Using GPAW with GLLB-SC, we calculate the band gap of 13 crystals that contain silicon one at a time until one comes within 0.3 eV of 6.5 eV. The structures used here come from a prior relaxation with PBEsol.

For guidance, the table below gives the known mean atomic mass of every candidate.

```
candidate          mean atomic mass (u)
MoSi2 (P6_222)                     50.7
SiGeN2O (Cc)                       28.9
Hg6Si2O7 (C2/m)                    91.4
SiGeSeS3 (P1)                      46.0
SiO2 (P3_121)                      20.0
HfSi2GeSn2N8 (Pm)                  46.9
Hf3Si3N8 (C2)                      52.3
Hf2TiSiO8 (I-4m2)                  46.7
Na2SiO3 (Cmc2_1)                   20.3
SiGe3O8 (Immm)                     31.2
SiGe3 (R3m)                        61.5
ZrSi2GeO8 (C2)                     29.0
Cd4SiS6 (Cc)                       60.9
```

For crystals that contain silicon, a higher mean atomic mass has mostly gone along with a smaller band gap in earlier results. That trend guides which candidate to try.

1. Starting with SiO2, the calculation gives 9.6 eV.
2. Too high, so a higher mean atomic mass is called for. The next choice is SiGeSeS3, at 46.0 u, and it yields 3.3 eV.
3. A linear estimate from the last two results points to a mean atomic mass near 32.8 u. The nearest remaining candidate is SiGe3O8, at 31.2 u, which yields 4.3 eV.
4. That is too low, so we turn to a crystal with a lower mean atomic mass: Na2SiO3, whose mean atomic mass is 20.3 u. It gives 8.0 eV.
5. A linear estimate through the two most recent results gives a mean atomic mass of about 24.7 u. Of the candidates still available, SiGeN2O lies nearest at 28.9 u, and its result is 6.2 eV.

That settles it: this is the crystal the search set out to find.